**Finding the strain along [0001] under uniaxial stress that gives BiFeO3 (R3c) a chosen volume per atom**

My aim was to find the strain along [0001] under uniaxial stress for which the volume per atom of BiFeO3 (R3c) comes to 12.87 Å³ with an accuracy of 0.01 Å³. I did this with rSCAN in VASP 6.6.1. Only 0, +1, +2 and +3 % could be used as settings in my runs.

The first calculation was at 0 %, and the result was 12.59 Å³. Because stretching a crystal usually gives it more volume, and my value was too low, I tried +2 % next and obtained 12.78 Å³. I drew a straight line through my last two results, which crosses the target near +2.9 %. The nearest setting available was +3 %, giving 12.87 Å³. The result is within the tolerance, which ended the search after three runs.